We search 11 sheets that contain selenium for an interlayer binding energy of 0.382 J/m² within 0.010 J/m², running PET-OMAD-S+D3(BJ) in UPET 0.3.1 for one candidate after another.

Earlier calculations give the following values of layer spacing for the candidates.

| candidate | form | layer spacing (Å) |
|---|---|---|
| Y2Te2Se | turned 180°, Te over Te | 10.372 |
| Sb2TeSeS | parallel, Te over S | 10.231 |
| GaSe | turned 180°, Se over Ga | 7.746 |
| PtSe2 | parallel, Se over a deeper Se | 4.727 |
| SiSeS | turned 180°, Se over Si | 5.717 |
| ZrSeS | parallel, S over Zr | 5.845 |
| Bi2Te2Se | turned 180°, Te over Te | 10.773 |
| ScBiTeSe2 | parallel, Te over Sc | 9.592 |
| ScSbTe2Se | turned 180°, Se over Sc | 9.660 |
| SnSeS | parallel, S over S | 5.689 |
| GaInTeSe | turned 180°, Se over a hollow | 7.966 |

Among sheets that contain selenium, a larger layer spacing has mostly gone with a lower interlayer binding energy in earlier results. The search uses this to pick candidates. The first candidate is ZrSeS, with an interlayer binding energy of 0.607 J/m². Since the value is too high, we choose ScBiTeSe2, whose layer spacing is larger at 9.592 Å. The result is 0.711 J/m². This runs against the rule of thumb. The result for ScBiTeSe2 lies further from the target, so the layer spacing does not tell the whole story. Since the value is too high, we choose Bi2Te2Se, whose layer spacing is larger at 10.773 Å. The result is 0.381 J/m². This crystal matches the target of 0.382 J/m², and the search ends after three runs.